## Pressure needed for the target volume per atom of Al2Au (antifluorite)

At which pressure does the volume per atom of Al2Au (antifluorite) come to 15.875 Å³, within 0.100 Å³? We answer this with PBEsol calculations in VASP. Only the settings 0, 5, 10 and 20 GPa are available for runs.

The first run, at 0 GPa, gives 18.012 Å³. So far the result is too high, and pressure lowers the volume per atom. The search therefore moves to 5 GPa, giving 17.313 Å³.

A straight line through the last two results meets the target at about 15.3 GPa, so we run at the nearest available setting, 20 GPa, and get 15.836 Å³. The target, 15.875 Å³, is met within tolerance. Search complete.